Problem: at which strain along [010] under uniaxial stress does the volume per atom of CoNi3Si8 (C2/m) reach 12.799 Å³, within 0.005 Å³? I answer this with PET-MAD-S 1.6 calculations in UPET. Only the following settings can be computed: 0, +0.5, +1 and +1.5 %.

At +0.5 % I obtain 12.764 Å³.

+1 % is the next setting I try, because the value is too low and stretching a crystal usually gives it more volume. It yields 12.796 Å³. This is within the tolerance, so the search ends here after two runs.